Our question is at what pressure the density of AlB3N4 (Imm2) reaches 2.42 g/cm³, allowing a tolerance of 0.01 g/cm³. To answer it, we run calculations with rev-vdW-DF2 in VASP. Only 0, 1.5, 3 and 4.5 GPa are available as settings for the runs, and any answer must be chosen from among them.

At 0 GPa, the starting point of the search, the result is 2.32 g/cm³. With a value that is too low, we can use what physics tells us to pick the next setting. In this case pressure raises the density, which points toward 3 GPa, and that setting gives 2.50 g/cm³. If we draw a straight line through the two most recent results, it meets the target near 1.7 GPa. We therefore run at 1.5 GPa, the closest available setting, and get 2.42 g/cm³. This is close enough to 2.42 g/cm³ to count as a match, so no further runs are needed. In total we made three runs.